### Finding a crystal with a set minimum direct gap among crystals that contain lead

The task is to find, among 13 crystals that contain lead, a crystal whose minimum direct gap is 1.1 eV to within 0.1 eV. Each candidate is calculated separately using Quantum ESPRESSO with PBE. Before these calculations, the structures had been relaxed with PBEsol.

The mean atomic mass of each candidate is already known and is listed below.

```
candidate   structure  mean atomic mass (u)
Pb3TeSeS         I4mm                   143
CaAlPbBiO6      F-43m                    58
PbSeO4           C2/c                    58
BaZr3Pb2O9       Amm2                    65
ZrTiPb2O6        Amm2                    65
CdPb2Se2S        Immm                   119
MgPb3Se2S2         Cm                   108
WPbO4          I4_1/a                    76
LaTaPb2O6        C2/m                    83
HfTi2Pb3O9       P4mm                    69
LaTiAlPbO6      F-43m                    52
Rb2SnPbI6      P4/mmm                   126
Hg4Pb4SeS7         Cm                   121
```

For crystals that contain lead, the minimum direct gap is mostly smaller where the mean atomic mass is higher, according to earlier results. This guided my choice.

1. First I calculated CdPb2Se2S, and the minimum direct gap is 0.9 eV.
2. Since the result is too low, I moved to MgPb3Se2S2, whose mean atomic mass is lower at 108 u. The result is 1.1 eV.

With this result, I have found the crystal I was looking for, after two runs.